At which strain along [0001] under uniaxial stress does the volume per atom of AlSb (wurtzite) come to 28.803 Å³, within 0.020 Å³? I settle this with r2SCAN+D3(BJ) calculations in GPAW 26.7.0. The set of settings I can compute is fixed to -2.25, -1.5, -0.75 and 0 %, and no other setting can be checked.

The first run, at 0 %, gives 28.948 Å³.

The last run left the value too high. Given that stretching a crystal usually gives it more volume, the next setting should be -0.75 %. With it I get 28.815 Å³. The result lies within the tolerance. I end the search after two runs.